**Locating a chosen mean nearest-neighbour distance within crystals of two elements**

To find which of 13 crystals of two elements has a mean nearest-neighbour distance of 2.65 Å within 0.02 Å, I calculated the candidates one by one with OFR2 in VASP.

The mean atomic mass of each candidate is already known and is listed in the following table.

| candidate | structure | mean atomic mass (u) |
|---|---|---|
| Cu3Sn | I4/mmm | 77 |
| BaSi2 | CdI2 type | 64 |
| MgSe | rock salt | 52 |
| IrRu | WC type | 147 |
| MgS | P6_3mc | 28 |
| Ta5Nb | R-3m | 166 |
| ZnSe | P4_2/mnm | 72 |
| PtRu | WC type | 148 |
| HfTe | WC type | 153 |
| NbAl3 | Cu3Au type | 43 |
| BiTe | zinc blende | 168 |
| RuS2 | rutile | 55 |
| FePt3 | P4/mmm | 160 |

In earlier results for crystals of two elements, the ones whose mean atomic mass is higher mostly have a mean nearest-neighbour distance that is larger. This trend, which I apply only within crystals of two elements, guided the choice. The mean nearest-neighbour distance of Ta5Nb, the first candidate, is 2.82 Å. To bring the result down, I turned to IrRu, which has a lower mean atomic mass of 147 u. Its result is 2.66 Å. That is within the tolerance of the target, and I stopped the search at this crystal.